A target formation energy among crystals that contain zirconium

The goal is to find, among 12 crystals that contain zirconium, a crystal with a formation energy of -1.7296 eV/atom. A deviation of 0.1000 eV/atom is accepted. The formation energy of each candidate is computed separately with PBEsol in GPAW 26.7.0. The table below lists the mean atomic mass of each candidate, which is already known.

| candidate | mean atomic mass (u) |
|---|---|
| ZrHfSiGeS2 (Pmm2) | 72.4 |
| ZrSnO4 (Pc) | 45.7 |
| Sr3Zr3In2N2 (P-4m2) | 79.4 |
| Zr2HfSiO8 (Amm2) | 43.1 |
| ZrTi2N3 (Cmmm) | 38.2 |
| Zr2HfSiO8 (Immm) | 43.1 |
| Zr3Cu4Pb2 (P-62m) | 104.7 |
| ZrHfNbN3 (Imm2) | 67.4 |
| ZrHfSiPbO8 (I-4m2) | 52.7 |
| ZrHfCN (P3m1) | 73.9 |
| ZrTiSe4 (P4/mmm) | 75.8 |
| CaZrAl2O6 (P4/mmm) | 28.1 |

The choice of candidates follows a trend seen in earlier results for crystals that contain zirconium. In these, a higher mean atomic mass usually comes with a higher formation energy.

The calculation for ZrSnO4 comes first. It yields -2.6187 eV/atom.

The result falls short of the target. So we choose ZrHfSiGeS2, whose mean atomic mass is higher at 72.4 u. Its result is -1.2669 eV/atom.

A straight line through the last two results puts the target at a mean atomic mass of about 63.3 u. Of the crystals left, ZrHfNbN3 comes nearest with 67.4 u, and it gives -1.6971 eV/atom.

This is the crystal that was looked for. No further candidates need to be checked.